Question: at which pressure does the lattice parameter c of GaInSe2 (R3m) reach 22.70 Å, within 0.07 Å? Calculations with LDA in CP2K are used to find out. We can set up runs at 0, 2, 4 and 6 GPa and at no other setting.

At 2 GPa the result is 23.37 Å. So far the value is too high. Known from physics: pressure usually shortens the lattice parameters. Next run uses 6 GPa and gives 22.68 Å. This meets the target of 22.70 Å. Search ends.